Identification of a crystal of prescribed elastic constant C33 among crystals of four elements

An elastic constant C33 of 343 GPa, within 10 GPa, was sought among 13 crystals of four elements by calculating one candidate at a time with LDA in the unnamed plane-wave code.

The candidates are listed below together with their formation energy, as determined in earlier calculations.

```
candidate,structure,formation energy (eV/atom)
ScInCdO4,R3m,-2.3401
Cs2RbTaO8,I-42m,-1.7194
AlGaIn2O6,P-6m2,-2.3246
SrNbSbS6,P312,-0.9130
CaHfNi2C2,P-4m2,-0.3210
LaAl2BiO6,P4/mmm,-3.0523
CaCoNiSn2,I-4m2,-0.3193
Hg6TeSe3S2,P3m1,-0.1836
Ag2GePbO4,P-3m1,-0.7897
Zn2Cd2Te3Se,R3m,-0.3613
Ba2TiRuO6,P4/mmm,-2.8588
SrCaSn2O6,P4/mmm,-2.4709
Sc2AlInO6,R3,-3.2278
```

The selection was guided by earlier results for crystals of four elements, in which a higher formation energy is mostly accompanied by a lower elastic constant C33.

The calculation for LaAl2BiO6, taken first, gave 377 GPa. This result is too high, so a candidate with a higher formation energy was taken next: Ba2TiRuO6, with a formation energy of -2.8588 eV/atom. It gave 384 GPa. For Ba2TiRuO6, the value departed from the target, showing that the formation energy is not all that matters. The search went on. A crystal with a higher formation energy was needed after this high value, and SrCaSn2O6, at -2.4709 eV/atom, was calculated, giving 346 GPa. This crystal was therefore identified as the one sought, after three runs.